### Finding the biaxial strain in the (0001) plane that gives Al2AsP (R3m) a target mean nearest-neighbour distance

Runs with PBEsol in VASP are used to find the biaxial strain in the (0001) plane at which the mean nearest-neighbour distance of Al2AsP (R3m) equals 2.3838 Å within 0.0020 Å. Calculations are available only at the following settings: -2.4, -1.2, 0, +1.2 and +2.4 %.

We start at 0 % and obtain 2.3927 Å. So far the result is too high. It is known that stretching a crystal usually moves its atoms apart. The search therefore continues with −1.2 % and obtains 2.3830 Å. The search is complete, since the result now meets the target of 2.3838 Å within the tolerance. It used two runs.